Searching films that contain zinc for a target surface energy

Among 14 films that contain zinc, one with a surface energy of 0.547 J/m² is sought. The tolerance is 0.020 J/m². Candidates are calculated one after the other with r2SCAN in VASP.

For each candidate, the mean nearest-neighbour distance is known from previous calculations. The table collects these values.

```
candidate          crystal structure    film  mean nearest-neighbour distance (Å)
MgZn2Se3(11-20)                 P3m1   4.1 Å                               2.3885
ZnTe(10-10)                   P6_3mc  11.1 Å                               2.5830
ZnS(110)                 zinc blende   7.6 Å                               2.2724
ZnPbS2(11-20)                    R3m   7.8 Å                               2.3995
Zn3SO2(110)                   Cmc2_1  10.2 Å                               2.0019
ZnCdHgTe3(100)                  Imm2   9.0 Å                               2.7052
Zn2CdS3(100)                  Cmc2_1  11.9 Å                               2.3240
MgZn2CdO4(010)                  Amm2   3.9 Å                               1.9416
ZnHgTeS(11-20)                  P3m1   8.6 Å                               2.4165
ZnCd2SeS2(100)                 I-4m2   4.1 Å                               2.3844
ZnGa2S4(101)                   I-42m   4.7 Å                               2.1829
ZnCuTe2(11-20)                  P3m1   8.3 Å                               2.5314
Zn4HgTe5(11-20)                  R3m   4.4 Å                               2.5908
MgZn3Cd2S6(10-10)               P31m  17.6 Å                               2.3570
```

Earlier results for films that contain zinc show a trend. Those with a larger mean nearest-neighbour distance mostly have a lower surface energy. This guides the choice. The rule applies only to films that contain zinc.

First candidate: Zn2CdS3(100). The calculation gives 0.464 J/m².

The result is too low. Next comes ZnS(110), with a smaller mean nearest-neighbour distance of 2.2724 Å. Its value is 0.539 J/m².

It matches the target of 0.547 J/m². The search stops after two runs.